# On the choice of biaxial strain in the (001) plane that gives CaF2 (fluorite) a desired band gap

The question here is at which biaxial strain in the (001) plane the band gap of CaF2 (fluorite) reaches 7.501 eV, within 0.040 eV, and calculations with r2SCAN in VASP 6.6.1 are used to answer it. It should be kept in mind that the available settings are restricted to 0, +1.5, +3 and +4.5 %, and no calculation can be performed between or beyond them.

At 0 %, the starting point, the result is 7.981 eV. The search began at an end of the available settings, where the result proved too high. With every remaining option on the opposite side, the natural next step was +3 %, and it produced 7.512 eV. The value is within the tolerance, so the search stops at this point.